Search over strain along [100] under uniaxial stress for Al2Ru (Fddd). Goal: transverse strain 0.41 % ± 0.04 %. Each run uses PBEsol in GPAW. The available settings are limited to -2, -1, +1 and +2 %.

The search begins at -1 %, with a result of 0.21 %. Current result: too low. Because a crystal that is stretched in one direction usually shrinks across it, the search moves to -2 %. Result: 0.44 %. The target was 0.41 %. This result is within tolerance, and the search stops here.